In this example, runs with SevenNet-l3i5 in SevenNet are made at different settings of thickness of a film with (100) faces until the mean nearest-neighbour distance of Mg3Zn2O5 (C2/m) lies within 0.01 Å of 2.00 Å. The admissible settings are 4.4, 8.7, 13.1 and 17.5 Å, and no values between them are computed.

A first calculation at 4.4 Å gives 1.90 Å. An extreme setting was used first, and the value it produced is below the target. Because no setting lies further out, the search proceeds inward to 8.7 Å, which gives 2.00 Å. This is within the tolerance, so the search ends.